The effective electron mass is calculated with PBE in GPAW 26.7.0 for one candidate at a time, until one of 10 crystals that contain sodium gives 0.34 mₑ within 0.02 mₑ. The table below lists the band gap of every candidate, as obtained in earlier calculations.

<table>
<tr><th>candidate</th><th>structure</th><th>band gap (eV)</th></tr>
<tr><td>Na3YMgSe4</td><td>P-43m</td><td>2.07</td></tr>
<tr><td>NaAgIBr</td><td>R3m</td><td>1.93</td></tr>
<tr><td>NaLiS2</td><td>P-6m2</td><td>1.12</td></tr>
<tr><td>NaBr</td><td>rock salt</td><td>4.08</td></tr>
<tr><td>BaNaZrBiO6</td><td>F-43m</td><td>1.22</td></tr>
<tr><td>NaLi4Ag3Se4</td><td>P-43m</td><td>0.73</td></tr>
<tr><td>NaCaIn3P4</td><td>P-43m</td><td>0.52</td></tr>
<tr><td>Na3TaH6O7</td><td>R3</td><td>4.33</td></tr>
<tr><td>NaTaN2</td><td>R-3m</td><td>1.30</td></tr>
<tr><td>K2NaYF6</td><td>Fm-3m</td><td>6.32</td></tr>
</table>

In choosing among the candidates, use is made of the observation that, for crystals that contain sodium, a larger band gap mostly goes with a larger effective electron mass.

The search starts with K2NaYF6, for which 0.57 mₑ is obtained. Since the value is too high, NaBr is calculated next for its smaller band gap of 4.08 eV. The result is 0.32 mₑ. This crystal is therefore the one that was sought, and the search ends.